## The biaxial strain in the (010) plane at which Ga2AsP (Cm) attains a specified minimum direct gap

At which biaxial strain in the (010) plane does the minimum direct gap of Ga2AsP (Cm) reach 1.64 eV, within 0.03 eV? This is determined here through TASK calculations in GPAW 26.7.0. The crystal structures had been relaxed beforehand with r2SCAN. Only the settings 0, +1, +2 and +3 % are accessible to the calculations.

A first calculation is made at 0 %, with the result 2.20 eV.

An extreme setting was used for the first run, and the resulting value exceeded the target. The remaining settings all lie on one side of it. Of these, +1 % came next and gave 2.12 eV.

The change was in the right direction but insufficient. Continuing to +3 % yields 1.64 eV.

This meets the target within the tolerance. The search concludes after three runs.

The table below lists all runs described above, in the order in which they were carried out.

| strain (%) | minimum direct gap (eV) |
|---|---|
| 0 | 2.20 |
| 1 | 2.12 |
| 3 | 1.64 |